### Screening of crystals that contain nitrogen for a chosen band gap

This search looks through 13 crystals that contain nitrogen for a band gap of 1.6 eV, within 0.2 eV. I ran r2SCAN calculations in VASP for one candidate after another.

The table below gives the volume per atom of each candidate, taken from earlier calculations.

| candidate | volume per atom (Å³) |
|---|---|
| Ta3N5 (Cmcm) | 12.85 |
| Si3N4 (Fd-3m) | 8.25 |
| Hf3N4 (Fd-3m) | 13.09 |
| Al4Sb3N (Pm) | 23.35 |
| Al2InN3 (Imm2) | 11.91 |
| ScAl3N4 (Cm) | 11.35 |
| HfN (rock salt) | 11.49 |
| ScAl3N4 (Imm2) | 10.66 |
| Si3N4 (P6_3/m) | 10.39 |
| Ga4P3N (Amm2) | 17.86 |
| Al2InN3 (P1) | 11.96 |
| Al2InN3 (P3m1) | 12.06 |
| Si3N4 (I-43d) | 9.55 |

To choose among the candidates, I rely on earlier results for crystals that contain nitrogen, which show that those with a larger volume per atom mostly have a smaller band gap.

Starting candidate: ScAl3N4 (Cm), result 4.3 eV.

Since the value exceeds the target, I took Ga4P3N, whose volume per atom is larger at 17.86 Å³. The result was 0.1 eV.

To bring the value up, I picked Ta3N5, with a smaller volume per atom (12.85 Å³), and got 1.6 eV.

This crystal is the one I was looking for.